**Biaxial strain in the (001) plane as a route to a target minimum direct gap in ZrHf2TiO8 (C2/m)**

To find the biaxial strain in the (001) plane that brings the minimum direct gap of ZrHf2TiO8 (C2/m) to 2.47 eV within 0.01 eV, runs with PBEsol in CP2K 2026.2 are made at several settings. The crystal structures had been relaxed with PBE before these calculations. Runs could be performed at -2.25, -1.5, -0.75 and 0 % and at no other settings.

The first run, at 0 %, gives 2.38 eV.

With the first run placed at the extreme end of the range and its result too low, the search could only move in one direction. -1.5 % was therefore tried next, giving 2.47 eV. That result is within the tolerance, and no further runs were needed.